### Net spin moment per atom of crystals of space group Amm2: search for a target value

Among 11 crystals of space group Amm2, one with a net spin moment per atom of 0.345 μB (tolerance 0.020 μB) is sought. Each candidate is calculated in turn at the PBEsol level in Quantum ESPRESSO.

Values of density of states near the Fermi level for each candidate, from earlier calculations, are listed below.

| candidate | DOS within 0.2 eV of the Fermi level (states/eV per atom) |
|---|---|
| MnFeCo3Pd3 | 0.973 |
| Fe3Ni2Re3 | 0.901 |
| FePtB2 | 0.448 |
| FeNiB2 | 0.457 |
| TaMnB2 | 0.535 |
| Hf2VRu3Si3 | 0.636 |
| Fe3Pt2Re3 | 0.809 |
| Cr3Fe3Ge2 | 0.894 |
| Fe3Pd2Re3 | 0.875 |
| Cr3Ga2Fe3 | 0.905 |
| FePdB2 | 0.405 |

The selection uses a trend from earlier results for crystals of space group Amm2: where the density of states near the Fermi level is higher, the net spin moment per atom is mostly larger. The first candidate is MnFeCo3Pd3. Its net spin moment per atom comes out as 1.557 μB. Since the value is above the target, FePdB2 is chosen next for its lower density of states near the Fermi level of 0.405 states/eV per atom. It yields 0.340 μB. This meets the target of 0.345 μB, so the search ends with this crystal after two runs.